Ca3Zr3Sn2C2 (P-4m2): finding the biaxial strain in the (100) plane that gives the wanted strain normal to the plane

We want the strain normal to the plane of Ca3Zr3Sn2C2 (P-4m2) to be 0.42 %, give or take 0.04 %. The setting we change is the biaxial strain in the (100) plane. Each run is a PBEsol calculation in VASP 6.6.1. Keep the available settings in mind. They are -1, -0.5, +0.5 and +1 %, and nothing in between.

Our first setting is +0.5 %. It gives -0.20 %. The last value was too low. Since a crystal that is stretched in a plane usually gets thinner across it, the right move is toward -0.5 %. The result there is 0.20 %. The linear estimate from the last two runs is about -1.05 %. The nearest setting is -1 %. There we get 0.41 %. That falls within the tolerance. We are done after three runs.